There are 15 crystals that contain gallium to choose from. We want an elastic constant C11 of 270.4 GPa, with a tolerance of 9.0 GPa. SevenNet computes one candidate at a time with SevenNet-0+D3(BJ).

Earlier calculations give the volume per atom of each candidate. The table lists these values.

| candidate | structure | volume per atom (Å³) |
|---|---|---|
| GaN | wurtzite | 11.5 |
| AlGaSbAs | P3m1 | 25.7 |
| AlGaWO6 | P-42_1m | 10.3 |
| YAl2GaN4 | P-42m | 12.6 |
| Ga4Te2SeS | P3m1 | 26.2 |
| AlGa3In2N6 | P3m1 | 12.7 |
| MgZnGa4O8 | F-43m | 10.6 |
| LuGa2InO6 | P-3m1 | 11.8 |
| GaInSe2 | R3m | 27.3 |
| Ga2In2TeSe3 | P3m1 | 28.4 |
| Ga8Se5S3 | P3m1 | 23.6 |
| AlGaIn2S6 | P-6m2 | 20.9 |
| Ga2InBiO6 | P-3m1 | 12.6 |
| Al2Ga2SbAs3 | R3m | 24.3 |
| GaInN2 | P3m1 | 13.6 |

For crystals that contain gallium, volumes per atom and elastic constants C11 mostly move in opposite directions in earlier results. So a larger volume per atom points to a lower elastic constant C11. The choice follows this rule. The first calculation is for AlGaSbAs. It yields 85.9 GPa. The value falls short of the target. We pick a smaller volume per atom. LuGa2InO6 has 11.8 Å³ and yields 249.6 GPa. The value is too low. We choose AlGaWO6, whose volume per atom is smaller, at 10.3 Å³. It returns 274.5 GPa. This crystal fits. The search is complete after three runs.